Which of 12 crystals that contain yttrium has a density of 7.58 g/cm³, within 0.30 g/cm³? To answer this, the density was calculated for one candidate at a time with LDA in VASP.

Each candidate's mean atomic mass, known before the search, is shown below.

\begin{tabular}{lrr}
\hline
candidate & structure & mean atomic mass (u) \\
\hline
YSe & rock salt & 84 \\
YInF6 & P4/mmm & 40 \\
YAlGa2N4 & Pm & 39 \\
Y6ScGaN8 & C2/m & 48 \\
Sm2YZn4Cd & R-3m & 95 \\
Cs2YAsSe & P-6m2 & 102 \\
YInPt & P-62m & 133 \\
YAg3C & Pm-3m & 85 \\
LaY & P4/mmm & 114 \\
LaYAl2O6 & Imm2 & 38 \\
YScPt2Bi2 & P-4m2 & 157 \\
YSc6AlN8 & Pm & 31 \\
\hline
\end{tabular}

In earlier results for crystals that contain yttrium, a higher mean atomic mass usually came with a higher density. Candidates were selected with this in mind.

The search opens with YScPt2Bi2, whose density comes out at 11.36 g/cm³.

Too high. A crystal with a lower mean atomic mass is chosen, Sm2YZn4Cd (95 u), and gives 7.76 g/cm³.

This matches 7.58 g/cm³ within the tolerance, and the search ends with this crystal.